Which of 10 films with (010) faces has an ionisation energy of 5.0 eV, within 0.1 eV? The ionisation energy is calculated with PBEsol in GPAW, one candidate at a time. The band gap of each candidate is known from earlier calculations and is listed in the following table.

| candidate | crystal structure | film | band gap (eV) |
|---|---|---|---|
| GeSnN2(010) | Ima2 | 11.5 Å | 0.6 |
| AlGaIn2As4(010) | Cm | 6.2 Å | 0.3 |
| ZrHfO4(010) | Pmmn | 3.6 Å | 3.6 |
| MgSiN2(010) | Pna2_1 | 16.2 Å | 3.1 |
| ZrTiO4(010) | P2_1/m | 5.8 Å | 4.1 |
| Si2GeN4(010) | P2_1/m | 6.0 Å | 1.7 |
| InCdAgSe3(010) | Cm | 8.5 Å | 1.1 |
| Al2GaP3(010) | Imm2 | 5.8 Å | 0.5 |
| Al4GaAs5(010) | Cm | 8.0 Å | 1.0 |
| Al2CdSnSb4(010) | Cm | 9.0 Å | 0.3 |

The choice is guided by earlier results for films with (010) faces, in which the ionisation energy is mostly higher where the band gap is larger. Starting with MgSiN2(010), the result is 5.5 eV. As the value lies above the target, Si2GeN4(010) is selected, having a smaller band gap of 1.7 eV. It gives 6.2 eV. The result for Si2GeN4(010) moved away from the target, contrary to the rule of thumb, so the band gap is evidently not the only factor. The search is continued. As the value lies above the target, AlGaIn2As4(010) is selected, having a smaller band gap of 0.3 eV. It gives 5.1 eV. The crystal looked for is thus identified, its result matching the target of 5.0 eV.